# Which of the crystals that contain gallium has the wanted elastic constant C11

We are looking for an elastic constant C11 of 115.08 GPa, within 4.00 GPa, among 8 crystals that contain gallium. The elastic constant C11 is calculated for one crystal at a time, with PBEsol in VASP 6.6.1.

For each candidate, the formation energy is known from earlier calculations and is shown in the table.

| candidate | structure | formation energy (eV/atom) |
|---|---|---|
| Sc6GaTe2 | P-62m | −0.77 |
| Al3GaH12 | R-3m | 0.04 |
| GaAlN2 | P4/mmm | −0.77 |
| AlGaSe3 | R3c | −0.61 |
| LiGaS2 | R-3m | −0.93 |
| Ga2In3As3P2 | R3m | −0.23 |
| YGa3N4 | P-43m | −0.72 |
| MgTiGaIr | F-43m | −0.58 |

Earlier results for crystals that contain gallium show that those with a higher formation energy mostly have a lower elastic constant C11. We use this to guide the choice. We start with GaAlN2, which gives 545.74 GPa. That's above the target. Next is Al3GaH12, whose formation energy is higher at 0.04 eV/atom, and it gives 75.51 GPa. Since the result is too low, MgTiGaIr comes next. Its formation energy of −0.58 eV/atom is lower. The calculation gives 190.88 GPa. A linear estimate from the last two results suggests a formation energy of roughly −0.17 eV/atom. We take Ga2In3As3P2, whose formation energy of −0.23 eV/atom is nearest, and get 114.51 GPa. So this crystal is the one we were looking for.